This section searches 9 crystals of space group Cm that contain nitrogen for a minimum direct gap of 0.962 eV, within 0.090 eV. Each candidate is calculated in turn with AM05 in VASP 6.6.1. The structures used here come from an earlier relaxation with PBEsol. Each candidate appears below with its known mean atomic mass.

```
candidate	mean atomic mass (u)
ScGa2B3N6	25
NaLi2Sc3N3Cl3	27
Y3ScGa2N6	45
ScGa2In3N6	51
Sc2AlBN4	23
Y3Al2GaIn2N8	46
AlIn2BN4	40
AlGa2BN4	29
ScAl3Ga2N6	29
```

The choice of candidates is guided by earlier results. For crystals of space group Cm that contain nitrogen, those with a higher mean atomic mass mostly have a smaller minimum direct gap.

A first calculation for ScGa2B3N6 yields a minimum direct gap of 2.775 eV. The result is too high. So the search turns to a higher mean atomic mass. The choice is Y3ScGa2N6, at 45 u. Its result is 1.812 eV. This is above the target. The next crystal is ScGa2In3N6, whose mean atomic mass of 51 u is higher. It gives 0.906 eV. This value is close enough to the target. No further crystal is checked.